**A set density sought among crystals that contain carbon**

Of 12 crystals that contain carbon, one was sought with a density of 12.982 g/cm³, within 0.300 g/cm³. The density was calculated candidate by candidate, using HISS in the unnamed code. Listed below is the mean atomic mass of each candidate, known in advance.

| candidate | structure | mean atomic mass (u) |
|---|---|---|
| ZrNb2CN2 | I4/mmm | 52.84 |
| Zr3C2N | I4/mmm | 51.95 |
| Ti5Al2C3 | R-3m | 32.93 |
| ZrTa2SiC4 | P3m1 | 66.16 |
| TaVC2 | P4/mmm | 63.98 |
| TaC | rock salt | 96.48 |
| Hf3C2N | I4/mmm | 95.58 |
| Co4BC | Fdd2 | 43.09 |
| Zr5C2N3 | P-6m2 | 52.22 |
| Hf6Ta2Si2GeC | C2 | 131.14 |
| Co2C | Pnnm | 43.29 |
| HfTaCN | R3m | 96.36 |

Guide for the choice: in earlier results for crystals that contain carbon, those with a higher mean atomic mass mostly also had a higher density.

The first crystal calculated was Ti5Al2C3, with a result of 4.259 g/cm³. To bring the value up toward the target, a higher mean atomic mass was tried: TaC, at 96.48 u, which gave 14.696 g/cm³. A straight line through the last two results put the target at a mean atomic mass of about 86.04 u. Of those left, Hf3C2N came nearest (95.58 u) and gave 13.105 g/cm³. Its result lay within the tolerance, so this was the crystal looked for. The search ended after three runs.